## Matching a target effective electron mass within crystals of four elements

Among 10 crystals of four elements, we look for an effective electron mass of 0.32 mₑ, within 0.03 mₑ, and run PBEsol in GPAW 26.7.0 on one candidate at a time.

Previous calculations supply the minimum direct gap for each candidate, listed here.

| candidate | structure | minimum direct gap (eV) |
|---|---|---|
| Na2ZnSnO4 | C2/m | 1.714 |
| CaZnSeS | P3m1 | 1.756 |
| SrSc2TiO6 | Imm2 | 2.936 |
| ScAlGa2O6 | Cm | 3.076 |
| Sc2SnPbO6 | Pmm2 | 1.270 |
| Mg4ZrSnO8 | P2/m | 3.553 |
| Zn3Cd3SeS5 | Cm | 1.227 |
| Cd4SiGeO8 | P3m1 | 1.032 |
| Ba3Si6N4O9 | P3 | 4.651 |
| MgCdSeS | Pmm2 | 1.571 |

Among crystals of four elements, a larger minimum direct gap mostly goes with a larger effective electron mass, according to earlier results. The search uses this to pick the next candidate.

Ba3Si6N4O9 comes first and gives 0.43 mₑ. The result exceeds the target. We therefore pick Mg4ZrSnO8, whose minimum direct gap is smaller at 3.553 eV, and obtain 0.41 mₑ. Too high. The next candidate, ScAlGa2O6, has a smaller minimum direct gap (3.076 eV) and yields 0.34 mₑ. That matches the target of 0.32 mₑ, and the search stops after three runs.